Question: which of these 11 crystals that contain cobalt reaches a maximum zone-centre phonon frequency without LO shift of 430.66 cm⁻¹, within 7.00 cm⁻¹? We answer it with LDA in GPAW 26.7.0, one candidate per run. The table below shows the mean nearest-neighbour distance for each candidate. These values come from earlier calculations.

| candidate | mean nearest-neighbour distance (Å) |
|---|---|
| Co2P (antifluorite) | 2.195 |
| TaMnAlCo (F-43m) | 2.525 |
| NbMnAlCo (F-43m) | 2.525 |
| Co2NiGe2 (P3m1) | 2.306 |
| CoRuSi2 (P4/mmm) | 2.421 |
| TiCoAs (half-Heusler) | 2.379 |
| CoTe (NiAs type) | 2.548 |
| Co4Si3Ge (R3) | 2.298 |
| NbAlCo2 (P4/mmm) | 2.475 |
| TiCoBi (half-Heusler) | 2.549 |
| TiCo (CsCl type) | 2.515 |

Earlier results for crystals that contain cobalt show a pattern. Those with a larger mean nearest-neighbour distance mostly have a lower maximum zone-centre phonon frequency without LO shift. This guides our choice.

For TiCo, the first candidate, the maximum zone-centre phonon frequency without LO shift is 229.64 cm⁻¹. This falls short. We try Co2P, with a smaller mean nearest-neighbour distance of 2.195 Å. It gives 429.67 cm⁻¹. So this crystal is the one we wanted. We stop.